### Setting the ionisation energy of CdCl2 (P-4m2) by number of layers

At what number of layers does the ionisation energy of CdCl2 (P-4m2) reach 8.16 eV, within 0.01 eV? We answer this with r2SCAN+D3(BJ) calculations in VASP. Calculations can only be run at the following settings: 1, 2, 3 and 5 layers.

The first run, at 3 layers, gives 8.19 eV. That is too high, and one run does not show which way to go, so we tried 2 layers next, which gives 8.22 eV.

Wrong direction: the other side, at 5 layers, yields 8.16 eV. That falls within the tolerance, which ends the search after three runs.

The full sequence of runs is set out below in the order in which they were made.

| layers | ionisation energy (eV) |
|---|---|
| 3 | 8.19 |
| 2 | 8.22 |
| 5 | 8.16 |